At which strain along [0001] under uniaxial stress does TaVN2 (P-6) reach a density of 10.257 g/cm³, within 0.007 g/cm³? Runs with PBE in GPAW answer this. The grid of settings is fixed at -0.75, 0, +0.75 and +1.5 %, so every run has to use one of these.

Starting at 0 %: 10.303 g/cm³. As stretching a crystal usually lowers its density, a value that is too high calls for a step toward +1.5 %. That run gives 10.204 g/cm³. Drawing a line through the last two results gives about +0.70 %. At +0.75 % the result is 10.253 g/cm³. That meets the target of 10.257 g/cm³ within tolerance. Search closed after three runs.